**Matching a target transverse speed of sound among crystals of three elements**

Question: which of 8 crystals of three elements reaches a transverse speed of sound of 5.41 km/s, within 0.10 km/s? Candidates are taken one by one and calculated with optB88-vdW in VASP 6.6.1. The table below gives the known mean atomic mass of each candidate.

| candidate | structure | mean atomic mass (u) |
|---|---|---|
| TiTaW2 | Heusler | 149.1 |
| Al4PN3 | P-43m | 22.6 |
| TaNbW2 | Heusler | 160.4 |
| NbAlRu2 | Heusler | 80.5 |
| GaBP2 | P-4m2 | 35.6 |
| Ba3PbO | Pm-3m | 127.0 |
| AuPd2Sn | P4/mmm | 132.1 |
| LiAlAg2 | Heusler | 62.4 |

To choose among the candidates, we use what earlier results show for crystals of three elements: a higher mean atomic mass mostly comes with a lower transverse speed of sound. We start with TaNbW2. Its transverse speed of sound comes out as 2.26 km/s. Since the value lies below the target, we take GaBP2, whose mean atomic mass is lower at 35.6 u. Its result is 4.70 km/s. The value falls short, so the next choice is Al4PN3, with a lower mean atomic mass of 22.6 u. It comes out at 5.47 km/s. Al4PN3 meets the target with 5.47 km/s, after three runs.